### Finding the biaxial strain in the (100) plane that gives Ce2InCoAg (Pmc2_1) the strain normal to the plane we want

We now use VASP and PBE to find out at what biaxial strain in the (100) plane the strain normal to the plane of Ce2InCoAg (Pmc2_1) comes to 1.219 %, allowing a tolerance of 0.200 %. Runs are possible at -2, -1, +1 and +2 %, and at no other settings in between or beyond these.

We begin at -2 %, which gives 2.453 %.

At the moment the value is too high. It helps to recall that a crystal that is stretched in a plane usually gets thinner across it. Following this, we choose +1 %, and the result is -1.193 %.

Fitting a straight line to the last two runs puts the target at about -1.0 %. Running at the nearest available setting, -1 %, we obtain 1.218 %.

That falls within the tolerance, and the search is complete.